Identifying a crystal with a target formation energy among crystals of space group R3

We sought, among 9 crystals of space group R3, a crystal with a formation energy of -1.4698 eV/atom to within 0.0600 eV/atom. Candidates were calculated one after another with PBE using the unnamed code. Earlier calculations provide the mean nearest-neighbour distance for all candidates, as summarised below.

| candidate | mean nearest-neighbour distance (Å) |
|---|---|
| TiVMn2O6 | 1.9279 |
| TiNbMn2O6 | 1.9833 |
| NaLiNbSbO6 | 2.0143 |
| CoSbO3 | 2.0582 |
| TiTaMn2O6 | 1.9948 |
| GaIn2BiO6 | 2.1041 |
| Ti3InO6 | 2.0200 |
| LuSc2AlO6 | 2.0080 |
| Pt4SiGe3 | 2.5327 |

Earlier results for crystals of space group R3 show that those with a larger mean nearest-neighbour distance mostly have a higher formation energy. This trend was used to guide the choice among the candidates.

1. For NaLiNbSbO6, the first candidate, the calculation yields -2.0291 eV/atom.
2. As the result falls short of the target, we turned to a crystal with a larger mean nearest-neighbour distance, namely GaIn2BiO6 (2.1041 Å), which yields -1.4422 eV/atom.

As this value matches the target within the tolerance, the search ends with this crystal, after two runs in total.